To find the strain along [1-100] under uniaxial stress that gives PtSe2 (CdI2 type) a Fermi velocity of 4.67 ×10⁵ m/s within 0.01 ×10⁵ m/s, I ran a series of PBE+D3(BJ) calculations with GPAW. I could run the calculations only at the following settings: -2.4, -1.2, 0, +1.2 and +2.4 %.

A first run at 0 % resulted in 4.59 ×10⁵ m/s. The value was too low. Since one run alone does not indicate the direction, a second run followed at −1.2 %, giving 4.55 ×10⁵ m/s. A straight line through the last two runs reaches the target at about +2.4 %. The nearest available setting is +2.4 %, and it gave 4.67 ×10⁵ m/s. This is within the tolerance, so the search ended there after three runs.